Target: a longitudinal speed of sound of 3.7 km/s, tolerance 0.1 km/s, among 10 crystals with the Heusler structure that contain iron. The calculations use PBEsol in the unnamed code and treat one candidate at a time.

Each candidate already has a calculated mean nearest-neighbour distance. The values are these:

| candidate | mean nearest-neighbour distance (Å) |
|---|---|
| V2CrFe | 2.466 |
| V2FeW | 2.551 |
| AlFe2Sn | 2.563 |
| TmInFe2 | 2.765 |
| MnAlFe2 | 2.425 |
| MnFe2Ge | 2.431 |
| GaFeCo2 | 2.441 |
| AlFeCo2 | 2.436 |
| TaFeRu2 | 2.643 |
| InFeCo2 | 2.548 |

For crystals with the Heusler structure that contain iron, earlier results link a larger mean nearest-neighbour distance to a lower longitudinal speed of sound in most cases. The search uses this to pick candidates.

The first calculation treats V2FeW and yields 6.1 km/s. The value is too high. Next comes TmInFe2, with a larger mean nearest-neighbour distance of 2.765 Å, and it gives 3.7 km/s. That is within the tolerance, so this crystal is the one sought. The search stops here.